Task: among 8 crystals of two elements, find one with a Young's modulus of 138.52 GPa (tolerance 5.00 GPa). Method: WC, in Quantum ESPRESSO 7.5, one candidate per run.

Mean nearest-neighbour distance of the candidates, from earlier calculations:

| candidate | structure | mean nearest-neighbour distance (Å) |
|---|---|---|
| CoSi2 | fluorite | 2.30 |
| TiZn3 | Cu3Au type | 2.72 |
| GeSe | rock salt | 2.78 |
| GaN | rock salt | 2.12 |
| Al2Co | antifluorite | 2.43 |
| InAs | rock salt | 2.83 |
| ZnSe | zinc blende | 2.44 |
| YP | rock salt | 2.80 |

The choice is guided by earlier results for crystals of two elements, in which those with a larger mean nearest-neighbour distance mostly have a lower Young's modulus.

Run 1, CoSi2: 191.96 GPa. The result exceeds the target. Next: ZnSe, whose mean nearest-neighbour distance is larger (2.44 Å). Result: 74.98 GPa. Linear estimate from the last two results: mean nearest-neighbour distance about 2.36 Å. Closest remaining candidate: Al2Co, at 2.43 Å. Result: 138.46 GPa. The result matches the target 138.52 GPa, so this is the crystal looked for. The search stops after three runs.